For GeO2 (rutile), the question is which thickness of a film with (100) faces gives a band gap of 3.951 eV, with a tolerance of 0.010 eV. The runs use HSE06@PBE in GPAW 26.7.0. The calculations start from structures that had already been relaxed with PBEsol. Calculations are available only at 6.6, 8.9, 11.1 and 13.3 Å.

The first run, at 11.1 Å, gives 3.822 eV.

That is too low. To find out which way the value moves, a second run is made at 8.9 Å, and it gives 3.946 eV.

That is close enough to the target of 3.951 eV, and the search stops here.